Calculations with PBEsol in the unnamed code, done one candidate at a time, were used to find which of 13 crystals that contain indium has a mean nearest-neighbour distance of 2.08 Å, within 0.04 Å.

The table lists the candidates and their mean atomic mass, which is known in advance.

\begin{tabular}{lr}
\hline
candidate & mean atomic mass (u) \\
\hline
In3Ag3AuSb (Pmm2) & 123.3 \\
InSn2 (P2) & 117.4 \\
In2NiAg (Heusler) & 99.1 \\
In3SbTe2 (Immm) & 120.2 \\
InAu2PdSb (P3m1) & 147.4 \\
Ga3In2As2P3 (R3m) & 68.2 \\
YIn3 (Cu3Au type) & 108.3 \\
LiLaGa5In (P4/mmm) & 76.2 \\
Li2In4Bi2SeS3 (C2) & 88.9 \\
GaIn3SbP3 (R3m) & 78.6 \\
Al3In2As5 (Imm2) & 68.5 \\
Ti2In (P6\_3/mmc) & 70.2 \\
ScAl6InN8 (Cm) & 27.1 \\
\hline
\end{tabular}

Previous results for crystals that contain indium say that a higher mean atomic mass mostly means a larger mean nearest-neighbour distance, at least within this group. The search relies on that.

First candidate: InSn2, with a mean nearest-neighbour distance of 3.02 Å. Too high. Moving to a lower mean atomic mass, I ran ScAl6InN8 (mean atomic mass 27.1 u) and got 1.91 Å. That is below target. Next is Ga3In2As2P3, with a higher mean atomic mass of 68.2 u. Result: 2.42 Å. Result after three runs: no hit. Based on the values so far and the search rule, the crystal being sought should have a mean atomic mass between 27.1 u and 68.2 u, but none of the untried candidates falls in that range. Closest was ScAl6InN8 at 1.91 Å.